# Choice of pressure for a target change in volume per atom in ZnCuSn2O4 (P4mm)

At what pressure does ZnCuSn2O4 (P4mm) have a change in volume per atom of -6.9 %, to within 0.4 %? I find out with calculations in the unnamed plane-wave code, using r2SCAN+rVV10. Calculations can be done at 2, 4, 6 and 8 GPa and at no other settings.

The first run, at 8 GPa, gives -11.2 %. The first run used a setting at one end of the available range, and its result was too low. Only the settings on one side of it are left, so I run 4 GPa next. It gives -6.8 %. The result falls inside the tolerance, and I stop the search at this point.